**Finding the biaxial strain in the (010) plane at which Ni3IrRu4 (Fmm2) reaches a target density of states near the Fermi level**

Here the biaxial strain in the (010) plane is varied until the density of states near the Fermi level of Ni3IrRu4 (Fmm2) comes to 1.33 states/eV per atom, allowing 0.01 states/eV per atom either way. Each run is a PBE calculation in CP2K 2026.2. The atomic positions and cell shapes were taken from a prior PBEsol relaxation. Only the following settings can be run: -3, -2, -1 and 0 %.

The first run, at -1 %, gives 1.30 states/eV per atom. Since the result is too low and a single run cannot tell the direction, I checked 0 % as well. The result there is 1.25 states/eV per atom. A straight line through the last two runs reaches the target at about -1.6 %. The nearest available setting is -2 %, which gives 1.33 states/eV per atom. This result is close enough to 1.33 states/eV per atom, and the search ends after three runs.